Lattice parameter c of NiRu3 (Immm) and the pressure required for a given value

The lattice parameter c of NiRu3 (Immm) is to be brought to 8.7562 Å, within 0.0030 Å, by adjusting the pressure. Each run is a PBEsol calculation in VASP. Only the settings 0, 1.5, 3 and 4.5 GPa may be used for the runs.

Starting at 0 GPa, one obtains 8.7742 Å. The search has so far produced a value that is too high. Because pressure usually shortens the lattice parameters, it proceeds to 3 GPa, where the result is 8.7385 Å.

A linear estimate from the last two results places the target near 1.5 GPa. The closest setting that can be used is 1.5 GPa, which yields 8.7560 Å. That result lies within the tolerance, and the search is complete.